At what biaxial strain in the (10-10) plane does the maximum zone-centre phonon frequency without LO shift of SrGaSiH (P3m1) reach 1100.75 cm⁻¹, within 1.00 cm⁻¹? Calculations with PBEsol in GPAW answer this. The available settings are -2.4, -1.2, 0, +1.2 and +2.4 %. No others can be computed.

We start at 0 % and get 1108.25 cm⁻¹. This is too high. With a single run the direction is unknown, so we test +2.4 % and get 1094.27 cm⁻¹. The linear estimate from the last two runs is about +1.3 %. We take +1.2 %, the nearest available, and obtain 1101.42 cm⁻¹. This meets the target, 1100.75 cm⁻¹, within the tolerance. The search took three runs.